# Setting the pressure to match a wanted mean nearest-neighbour distance for Na3LiZn2S4 (Imm2)

We want to find the pressure at which Na3LiZn2S4 (Imm2) has a mean nearest-neighbour distance of 2.2869 Å, give or take 0.0080 Å. The runs use LDA in SIESTA. You can choose from 0, 5, 10 and 20 GPa. Other settings cannot be run.

The first run, at 0 GPa, gives 2.4408 Å. We know that pressure usually brings the atoms closer together. With the current value too high, the workflow steps to 5 GPa and obtains 2.3824 Å. A linear estimate from the last two runs suggests 13.2 GPa. The nearest setting on offer is 10 GPa, and it gives 2.3430 Å. From the last two runs, a linear estimate lands at about 17.1 GPa. The closest setting we have is 20 GPa. There the value is 2.2870 Å. This meets the target within the tolerance. The search took four runs in total.